The aim here is to find, among 11 crystals that contain sulfur, one with a band gap of 1.57 eV to within 0.09 eV. Each candidate gets its own r2SCAN calculation in GPAW, one after the other.

From previous calculations we know the formation energy for every candidate. Here they are:

| candidate | formation energy (eV/atom) |
|---|---|
| Rb2Li2SeS (P4mm) | −1.39 |
| GaCuHg2Se3S (Cc) | −0.43 |
| PdPtS4 (Pca2_1) | −0.20 |
| Pb4TeSe2S (I4/mmm) | −0.60 |
| In2CdSe3S (P1) | −0.75 |
| ZnAg2GeSe2S2 (Fmm2) | −0.41 |
| Cd4TeSe2S (Pmm2) | −0.71 |
| W2S5O (I4/mmm) | −0.40 |
| Cu2ZnSnS4 (I-42m) | −0.59 |
| LiCuS (P6_3/mmc) | −0.80 |
| Ga2HgS4 (I-4) | −0.70 |

Previous calculations on crystals that contain sulfur show a pattern: where the formation energy is higher, the band gap is mostly smaller. This steers our choice.

We began with GaCuHg2Se3S, whose band gap comes out at 0.00 eV. The result is below the target, so the next pick has a lower formation energy. That is In2CdSe3S, with −0.75 eV/atom, and it gives 1.53 eV. This is the one we were looking for, found after two runs.